**Search over share of Al replaced by Cd for a wanted maximum gap near the Fermi level of ScAlN2 (P3m1)**

The aim was to find the share of Al replaced by Cd at which the maximum gap near the Fermi level of ScAlN2 (P3m1) reached 2.4 eV, within 0.1 eV. Calculations with PBE in SIESTA were used to answer this. Runs were possible only at the following settings: 0, 11.11, 16.67 and 25 %.

At 25 %, the first run gave 1.4 eV. A value that was too low came from the first run, which had used the setting at the end of the range. The search therefore continued with 16.67 % on the only side left, and this run gave 2.5 eV. This was within the tolerance of the target, and the search ended after two runs.